**Finding the biaxial strain in the (001) plane that gives MnAu2 (I4/mmm) a chosen volume per atom**

In this part I wanted to find out at which biaxial strain in the (001) plane the volume per atom of MnAu2 (I4/mmm) reaches 17.23 Å³, within 0.02 Å³. To answer this I ran calculations with PET-OMat-S in UPET. The settings available to me were 0, +0.8, +1.6 and +2.4 %, and no others.

I began with a run at 0 %, which gave 16.88 Å³. The value so far was too low. Since stretching a crystal usually gives it more volume, I moved to +0.8 %, which gave 16.99 Å³. From a linear estimate based on the last two runs, the target should be at about +2.55 %. I ran the closest available setting, +2.4 %, and got 17.24 Å³. The result is within the tolerance, which ended the search after three runs.

Here are all the runs described above, in the order in which I carried them out.

```
strain (%)  volume per atom (Å³)
0                          16.88
0.8                        16.99
2.4                        17.24
```